Biaxial strain in the (001) plane needed for BaMnAsCl (Cm) to reach a target density

At which biaxial strain in the (001) plane does the density of BaMnAsCl (Cm) come to 4.29 g/cm³, within 0.01 g/cm³? rev-vdW-DF2 calculations in VASP 6.6.1 were used to find out. Runs were possible only at 0, +1.2, +2.4 and +3.6 %.

Run one was done at 0 % and gave 4.35 g/cm³. It was known that stretching a crystal usually lowers its density. As the current value was too high, the search moved to +1.2 %, which gave 4.29 g/cm³. The tolerance was met, and the search ended here.